Target: a minimum direct gap of 2.861 eV for BaCaHfTiO6 (I-4), within 0.020 eV. Setting varied: biaxial strain in the (001) plane. Method: PW91 in SIESTA. Keep in mind that the geometries come from an earlier relaxation with LDA. For this question, the choice is limited to -4.5, -3, -1.5 and 0 %, since those are the only settings at which runs are possible.

The first run, at -4.5 %, gives 3.245 eV. Starting from an extreme setting, the first result was too high. Settings on that side are exhausted by definition, so we move inward to -3 %. The result there is 3.131 eV.

Fitting a straight line to the last two runs gives about +0.6 %. The nearest available setting, 0 %, yields 2.852 eV. This is acceptably close to the target of 2.861 eV, so the search is complete.